Si7Sn3 (R3m): solving for the biaxial strain in the (0001) plane at a wanted mean nearest-neighbour distance

Target: mean nearest-neighbour distance of Si7Sn3 (R3m) equal to 2.447 Å within 0.001 Å, varying biaxial strain in the (0001) plane. Method PET-OMat-S, code UPET 0.3.1. There are no runs outside -2.4, -1.6, -0.8 and 0 %, so intermediate settings cannot be checked.

Starting at 0 % gives 2.462 Å.

The last value is too high, and stretching a crystal usually moves its atoms apart. The next setting is therefore −0.8 %, with a result of 2.454 Å.

A straight line through the last two runs hits the target at about −1.50 %. The nearest available setting is −1.6 %, which gives 2.447 Å.

This meets the target within the tolerance. Total: three runs.